Finding a wanted formation energy among crystals of space group P4/mmm

The search covers 10 crystals of space group P4/mmm. The goal is a formation energy of -1.2417 eV/atom within 0.1000 eV/atom, calculated for each candidate in turn with MACE-MPA-0 in MACE. We start from known values. The next table gives the mean nearest-neighbour distance of each candidate from earlier work.

```
candidate  mean nearest-neighbour distance (Å)
LaNbPb2O6                                 2.27
Y2Sc2O                                    2.55
Ni2Si5                                    2.37
LaTi2AgO6                                 2.11
SrRuO3                                    2.16
Ti2AlCu                                   2.74
BaSc2HfO6                                 2.15
Fe3Co2Pt                                  2.53
Ca2GaSbO6                                 2.09
Ba2ZrNbO6                                 2.26
```

Past results for crystals of space group P4/mmm guide the search. In these crystals a larger mean nearest-neighbour distance mostly means a higher formation energy.

For Ba2ZrNbO6, the first candidate, you obtain -3.1307 eV/atom.

To raise the value, you take Y2Sc2O, with a larger mean nearest-neighbour distance (2.55 Å), and obtain -1.1839 eV/atom.

The value is close enough to -1.2417 eV/atom, so this crystal is the answer.